The aim of this part of the work was to locate the biaxial strain in the (001) plane for which the minimum optical phonon frequency of ZrO2 (P4_2/nmc) equals 86 cm⁻¹ within a tolerance of 5 cm⁻¹. The calculations were carried out with PBE in GPAW 26.7.0. Since runs are possible only at -3.6, -2.4, -1.2 and 0 %, the answer is restricted to these values.

We began at -2.4 %, where the calculation yields 115 cm⁻¹. Being too high, this result called for a second run to establish the direction of change. At 0 %, we obtain 75 cm⁻¹. From a linear estimate through the previous two runs, the target should lie at about -0.7 %. The closest setting that can be used is -1.2 %, and it gives 98 cm⁻¹. The search ended without a suitable setting. The results for the neighbouring settings -1.2 % and 0 % bracket the target of 86 cm⁻¹, but neither lies within the tolerance. The closer of the two is 0 %, at 75 cm⁻¹, and linear interpolation between them places the target at about -0.6 %.

The following table reports each of these runs in turn, following the order in which they were performed.

| strain (%) | min. optical phonon at Γ (cm⁻¹) |
|---|---|
| -2.4 | 115 |
| 0 | 75 |
| -1.2 | 98 |